Screening crystals of space group Cmc2_1 for a given minimum direct gap

The task is to find a minimum direct gap of 4.44 eV, within 0.10 eV, among 12 crystals of space group Cmc2_1. Candidates are calculated one at a time using rev-vdW-DF2 in Quantum ESPRESSO.

The table lists the mean nearest-neighbour distance for each candidate, taken from earlier calculations.

| candidate | mean nearest-neighbour distance (Å) |
|---|---|
| GeSnO2 | 1.974 |
| ScHO2 | 1.538 |
| BrF3 | 1.885 |
| IF3 | 2.016 |
| HCl | 1.326 |
| HgBr2 | 2.511 |
| ClF3 | 1.720 |
| HfGeTe4 | 2.748 |
| HBr | 1.478 |
| HgI2 | 2.680 |
| HgCl2 | 2.355 |
| HI | 1.670 |

For crystals of space group Cmc2_1, earlier results link a larger mean nearest-neighbour distance to a smaller minimum direct gap in most cases. Candidates are picked with this in mind. First, HgBr2: the result is 2.15 eV. The result falls short of the target. We move to a smaller mean nearest-neighbour distance and take HI (1.670 Å), which yields 3.73 eV. The value is short of the target, so we pick ScHO2, whose mean nearest-neighbour distance is smaller at 1.538 Å. The calculation gives 4.43 eV. This is within the tolerance, so this crystal is the one sought.